### Searching crystals that contain nitrogen for a target Young's modulus

Among 14 crystals that contain nitrogen, one with a Young's modulus of 116.5 GPa to within 10.0 GPa is sought. Each candidate in turn is calculated with PET-OMAD-S in UPET.

Previous calculations provide the volume per atom for all candidates.

<table>
<tr><th>candidate</th><th>volume per atom (Å³)</th></tr>
<tr><td>ZrHfTiN3 (P3m1)</td><td>10.844</td></tr>
<tr><td>HfSi3GeSnN8 (Pm)</td><td>12.639</td></tr>
<tr><td>B4AsN3 (P-43m)</td><td>7.700</td></tr>
<tr><td>TiTa2N (P4/nmm)</td><td>13.782</td></tr>
<tr><td>Hf2Ti2CN3 (R3m)</td><td>10.560</td></tr>
<tr><td>ZrTa2N3 (P-62m)</td><td>11.578</td></tr>
<tr><td>CaMgMo2N6 (Cm)</td><td>13.829</td></tr>
<tr><td>Al4P3N (Amm2)</td><td>17.511</td></tr>
<tr><td>HfTaV2N4 (P3m1)</td><td>9.636</td></tr>
<tr><td>CaMg2SbN (P4/mmm)</td><td>18.261</td></tr>
<tr><td>ZrHf4N5 (Immm)</td><td>11.449</td></tr>
<tr><td>ScAl2In3N6 (Cm)</td><td>13.496</td></tr>
<tr><td>Ga2In3Sb4N (R3m)</td><td>27.946</td></tr>
<tr><td>YAlGaN3 (C2/m)</td><td>10.974</td></tr>
</table>

Since earlier results for crystals that contain nitrogen mostly pair a larger volume per atom with a lower Young's modulus, the candidates are chosen accordingly. The first candidate is YAlGaN3, whose Young's modulus comes out as 173.0 GPa. This is too high, so a crystal with a larger volume per atom comes next: HfSi3GeSnN8, with a volume per atom of 12.639 Å³. It gives 130.5 GPa. The last two results, joined by a straight line, point to a volume per atom of about 13.187 Å³. The next candidate is ScAl2In3N6, whose volume per atom of 13.496 Å³ comes closest, and it gives 161.1 GPa. The value for ScAl2In3N6 departs from the target, which the rule of thumb did not predict. The volume per atom is thus not all that counts, and the search proceeds. To bring the value down, a crystal with a larger volume per atom is needed. CaMgMo2N6, with 13.829 Å³, gives 116.4 GPa. The value matches 116.5 GPa within the tolerance, so this is the crystal sought.